# Finding the pressure that gives TaCu3As2I2 (Cmm2) a chosen mean nearest-neighbour distance

We want to find the pressure at which TaCu3As2I2 (Cmm2) has a mean nearest-neighbour distance of 2.435 Å, give or take 0.002 Å. To get there we run PET-MAD-S 1.6 calculations in UPET. The list of possible settings is short: 0, 1.5, 3 and 6 GPa. Nothing outside that list can be run.

Starting at 0 GPa, we get 2.461 Å.

The value so far is too high. We know that pressure usually brings the atoms closer together, so the next setting should be on the side this points to. That is 3 GPa, and it gives 2.434 Å.

Close enough, so no further runs are needed.

An interpolation between the runs suggests that exactly 2.435 Å is reached at about 2.89 GPa.